Matching a target mean nearest-neighbour distance within crystals that contain selenium

Among 8 crystals that contain selenium, we look for a mean nearest-neighbour distance of 2.512 Å, within 0.020 Å, and run LDA in the unnamed code on one candidate at a time. The known mean atomic mass of all candidates appears in the table below.

| candidate | mean atomic mass (u) |
|---|---|
| ZnSn5Se6 (Cmm2) | 94.40 |
| NbSbSe4 (Cmmm) | 88.43 |
| HfSeS (P3m1) | 96.51 |
| Li3PSeS3 (Cm) | 28.37 |
| TaMo2SnSe3S5 (P3m1) | 74.06 |
| Mg3Zn5Te6Se2 (R3m) | 82.71 |
| Mg3Pb5Te6Se2 (Cm) | 127.03 |
| Ge2SnPbSe4 (P4/mmm) | 98.38 |

The search draws on earlier results for crystals that contain selenium, in which the mean nearest-neighbour distance is mostly larger where the mean atomic mass is higher.

The search starts with TaMo2SnSe3S5 and yields 2.481 Å. Too low. The next candidate, NbSbSe4, has a higher mean atomic mass (88.43 u) and yields 2.571 Å. From a linear estimate, the target lies at a mean atomic mass of about 79.01 u. Among the candidates left, Mg3Zn5Te6Se2 is closest with 82.71 u, giving 2.567 Å. After three runs, the search ends without a match. The results so far and the search rule place the mean atomic mass of the wanted crystal between 74.06 u and 82.71 u, yet none of the untried candidates falls in that range. The closest result belongs to TaMo2SnSe3S5, at 2.481 Å.